# Screening point defects in crystals that contain arsenic by change in volume per atom

Here the task is to find, among 8 point defects in crystals that contain arsenic, a crystal whose change in volume per atom is -1.6 %, with a tolerance of 0.2 %. Each candidate is calculated separately with PET-MAD-S 1.6+D3(BJ), running UPET 0.3.1. From earlier calculations I already know the distance to the site's neighbours of each candidate:

| candidate | crystal structure | defect | mean distance to neighbours (Å) |
|---|---|---|---|
| AlIn2SbAs2 | P3m1 | 25% Cd | 2.648 |
| AlGaIn2As2P2 | Cm | Pb-doped, cell of 32 atoms | 2.632 |
| Ga2In4As3P3 | P3m1 | 16.7% Se | 2.574 |
| Al3Ga2SbAs4 | R3m | Zn-doped, cell of 30 atoms | 2.500 |
| Mg2AsBr | R3m | 14.3% S | 2.467 |
| In4As3P | P-4m2 | Be-doped, cell of 32 atoms | 2.275 |
| AlGa5AsP5 | Pm | 10% Pb | 2.595 |
| In6As5N | P31m | Al-doped, cell of 36 atoms | 1.896 |

I rely on a pattern seen earlier for point defects in crystals that contain arsenic: those with a larger distance to the site's neighbours mostly show a larger change in volume per atom.

For Be-doped In4As3P, the first candidate, I find -3.2 %.

Since the value lies below the target, I choose a crystal with a larger distance to the site's neighbours. This is Mg2AsBr with 14.3% S (2.467 Å), which gives -1.7 %.

The result lies within the tolerance of the target, which makes this the crystal I wanted.